At which biaxial strain in the (10-10) plane does the mean nearest-neighbour distance of YAlNi4 (P-6m2) come to 2.500 Å, within 0.001 Å? We answer this with SevenNet-0 calculations in SevenNet. The available settings are -1, 0, +1 and +2 %. No others can be used.

The first run is at -1 %. It gives 2.478 Å. The value so far is too low. We know that stretching a crystal usually moves its atoms apart. The next setting is therefore 0 %. It gives 2.496 Å. Right direction, too small a step. The next run goes further, to +2 %. It returns 2.504 Å. A linear estimate puts the target at about +1.0 %. The closest setting we can use is +1 %. This yields 2.500 Å. This is close enough. The search is complete after four runs.

Below is the complete list of runs, in the order in which they were done.

| strain (%) | mean nearest-neighbour distance (Å) |
|---|---|
| -1 | 2.478 |
| 0 | 2.496 |
| 2 | 2.504 |
| 1 | 2.500 |